Finding the biaxial strain in the (0001) plane that gives CuPt (R-3m) a chosen Fermi velocity

This part searches for a value of the biaxial strain in the (0001) plane that brings the Fermi velocity of CuPt (R-3m) to 7.11 ×10⁵ m/s. Results within 0.05 ×10⁵ m/s count as a match. The method is PBEsol, and the program is FLEUR MaX-R8.1. These calculations start from structures that had already been relaxed with PBE. The calculations can only be done at -1, 0, +1 and +2 %.

I started at +2 %. This gives 6.40 ×10⁵ m/s.

The first result, taken at the outermost setting, was under the target. The search can only move one way from there, so 0 % followed, giving 7.14 ×10⁵ m/s. This value is close enough to 7.11 ×10⁵ m/s. No further runs are needed.